Using r2SCAN in VASP, we searched for the pressure at which the change in volume per atom of Ti3Mo2C2N3 (R3m) came to -4.23 %, within 0.20 %. Runs were possible only at the settings 4, 8, 12 and 16 GPa, so the calculations were limited to these values.

At 16 GPa, the first calculation gave -4.69 %. With the first result too low at the outermost setting, only one direction was left to search. I then ran 12 GPa, and it gave -3.62 %. Although the target of -4.23 % fell between the results of 12 GPa and 16 GPa, neither of these neighbouring settings came within the tolerance, so the search found no setting. The nearest result was -4.69 %, obtained with 16 GPa. Linear interpolation placed the target at roughly 14.3 GPa.